Finding the share of Se replaced by S that gives MgSe (NiAs type) a chosen band gap

For MgSe (NiAs type), the band gap depends on the share of Se replaced by S. The search seeks a band gap of 3.05 eV, within 0.05 eV. The calculations use VASP with LDA. The calculations used structures relaxed beforehand with r2SCAN. Runs can be made at 0, 16.7, 66.7, 83.3 and 100 % only.

The first run, at 66.7 %, gives 2.89 eV. The result is too low. A second run at 0 % shows the direction. It gives 2.19 eV. A linear estimate from the last two runs puts the target near 82 %. The closest setting is 83.3 %, which gives 3.02 eV. This is close enough to the target. The search took three runs in all.